A prescribed lattice parameter c for GeSe2 (I-42d) and the share of Se replaced by S required to reach it

For GeSe2 (I-42d), the share of Se replaced by S is sought at which the lattice parameter c amounts to 9.4693 Å, with a tolerance of 0.0300 Å. Calculations with PBEsol in VASP serve to find it. The settings open to calculation are restricted to 0, 25, 50, 75 and 100 %.

A first calculation is made at 0 %, giving 9.6106 Å. The first run was made at the outermost setting available, and the value it gave lies above the target. Only settings on one side therefore remain, and the next run is made at 25 %, which gives 9.4541 Å. This is within the tolerance, and the search ends.